Among 13 crystals that contain tin, one with a minimum optical phonon frequency of 98 cm⁻¹, within 4 cm⁻¹, is sought. Each candidate gets a separate PBEsol calculation in GPAW.

Earlier calculations provide these bulk moduli for the candidates:

| candidate | structure | bulk modulus (GPa) |
|---|---|---|
| InNiSn | half-Heusler | 95.94 |
| Si5Sn3 | Cmm2 | 68.03 |
| CaSn3 | Cu3Au type | 51.20 |
| Sn2PbTe2Se | P3m1 | 49.17 |
| NiCuSn | I4/mmm | 140.38 |
| Si9Sn | I-4 | 86.44 |
| Mg3Sn | Cu3Au type | 46.59 |
| K4SnS4 | P-43m | 19.41 |
| Si2GeSnO8 | Cmm2 | 248.36 |
| Hf2GeSnO8 | P2/m | 218.74 |
| SnPbTe2 | R-3m | 46.17 |
| MgSnAsP | I2_12_12_1 | 55.73 |
| Sn3N4 | I-43d | 78.28 |

Among crystals that contain tin, earlier results link a higher bulk modulus to a higher minimum optical phonon frequency in most cases. The search uses this.

First calculated is CaSn3: 41 cm⁻¹. The value falls short of the target, which points to a higher bulk modulus. NiCuSn, with 140.38 GPa, gives 98 cm⁻¹. With this result, the crystal sought is found after two runs.